Goal: find the share of Si replaced by Sn that brings the Young's modulus of Mg2Si (antifluorite) to 91.16 GPa, give or take 2.00 GPa. Method: PBE, code: GPAW. Only 0, 25, 50 and 75 % are available as settings for a run.

Starting point: 0 %, which gives 107.30 GPa.

The first run sat at one end of the available range and came out too high, so only settings on one side remain. The next run uses 50 % and gives 79.22 GPa.

A linear estimate from the last two runs points to about 29 %. We run at the closest available setting, 25 %, and get 91.07 GPa.

The result lies within the tolerance, and we stop the search at this point.